Using VASP at the PBEsol level, we search for the biaxial strain in the (100) plane at which the density of Mn3Pt (P-4m2) equals 11.346 g/cm³ within 0.030 g/cm³. Calculations could be carried out only at 0, +1.5, +3 and +4.5 %.

The first run, at 0 %, gives 11.873 g/cm³. The current value is too high. As stretching a crystal usually lowers its density, the appropriate next setting is +1.5 %, for which the calculation returned 11.657 g/cm³. A linear estimate based on the last two runs places the target near +3.7 %. The closest available setting is +3 %, which yields 11.480 g/cm³. A straight line through the last two runs reaches the target at approximately +4.1 %. The nearest available setting, +4.5 %, gives 11.337 g/cm³. With this result inside the tolerance, the search is complete after four runs in total.